**Finding the pressure at which GePbO2 (Cm) reaches a target band gap**

For GePbO2 (Cm), the question was which pressure would bring the band gap to 1.190 eV, within 0.020 eV. Runs with LDA in GPAW were made to settle it. We took the crystal structures as previously relaxed with rev-vdW-DF2. The available settings were 0, 2, 4 and 8 GPa, and no calculations were made between or beyond them.

The search started with a run at 0 GPa, which gave 1.418 eV. With the first run at the end of the available range and its result too high, every remaining candidate lay on one side. We took 4 GPa next and obtained 1.181 eV. With the result inside the tolerance around the target of 1.190 eV, the search finished after two runs. Interpolated between the runs, the value of 1.190 eV itself corresponded to about 3.85 GPa.